Among 9 crystals that contain magnesium, we look for a maximum zone-centre phonon frequency without LO shift of 245.92 cm⁻¹ within 10.00 cm⁻¹, calculating one candidate after another with r2SCAN+D3(BJ)-ATM in the unnamed code. For each candidate, the mean nearest-neighbour distance is known from earlier calculations and is shown below.

```
candidate,mean nearest-neighbour distance (Å)
MgTiO3 (P4mm),1.872
NaMgF3 (cubic perovskite),2.098
MgS (rock salt),2.589
KMgF3 (cubic perovskite),2.148
MgCdSn2P4 (I-4),2.522
MgZn2Cd3O6 (P31m),2.013
MgSe (rock salt),2.722
MgO (rock salt),2.096
MgZn3O4 (P3m1),1.966
```

The choice is guided by earlier results for crystals that contain magnesium: where the mean nearest-neighbour distance is larger, the maximum zone-centre phonon frequency without LO shift is mostly lower.

1. Starting with KMgF3, we obtain 485.78 cm⁻¹.
2. Too high. The next choice is MgCdSn2P4, whose mean nearest-neighbour distance of 2.522 Å is larger, and its result is 369.74 cm⁻¹.
3. This is too high, so the next candidate has a larger mean nearest-neighbour distance: MgSe, with 2.722 Å. It gives 191.69 cm⁻¹.
4. Linear estimate from the last two results: a mean nearest-neighbour distance of about 2.661 Å. The nearest remaining candidate, MgS at 2.589 Å, gives 247.08 cm⁻¹.

This is within the tolerance, so this crystal is the one sought.